### Finding a chosen band gap among crystals of space group I-42d

Question: which of 16 crystals of space group I-42d has a band gap of 0.426 eV, within 0.080 eV? The band gap is calculated for one candidate at a time, with r2SCAN in VASP 6.6.1. The table below gives the volume per atom of the candidates as found in earlier calculations.

```
candidate	volume per atom (Å³)
CdSiAs2	24.0
BeSiAs2	19.0
SrGeH2O4	11.3
MgSiAs2	23.4
GaAgSe2	24.9
ZnGeAs2	22.6
Zn2GeO4	12.1
KGaTe2	36.4
CaSiAs2	24.2
BeSnSb2	28.3
CdGeN2	13.1
MgGeSb2	31.4
AlCuS2	18.3
GaCuS2	18.6
MgSnN2	13.9
GaInAs2	25.5
```

Choice of candidate uses a trend from earlier results: among crystals of space group I-42d, those with a larger volume per atom mostly have a smaller band gap. For MgSiAs2, taken first, the band gap is 1.522 eV. Since the value is too high, a crystal with a larger volume per atom is chosen next. This is BeSnSb2, with 28.3 Å³, and it gives 0.279 eV. The last two results, joined by a straight line, point to a volume per atom of about 27.7 Å³. Taking GaInAs2, at 25.5 Å³, gives 0.428 eV. Close enough to 0.426 eV, so this crystal is the answer. Stopped after three runs.